## Finding the pressure at which Ba3ZnP2O (P4/mmm) attains a chosen minimum direct gap

At what pressure does Ba3ZnP2O (P4/mmm) reach a minimum direct gap of 5.702 eV, within 0.007 eV? I addressed this with a series of ωB97X calculations in VASP 6.6.1. All calculations start from structures that I relaxed previously with HSE06. Calculations can be carried out only at the following settings: 0, 1.5, 3 and 4.5 GPa.

The first run, at 3 GPa, gave 5.617 eV. With the result below the target and no direction yet known, I tried 1.5 GPa next, which gave 5.662 eV.

From a linear estimate through the last two points, the target should lie at roughly 0.2 GPa. I chose 0 GPa as the nearest available setting, which gave 5.705 eV. The result agrees with the target within the tolerance, and the search was complete after three runs.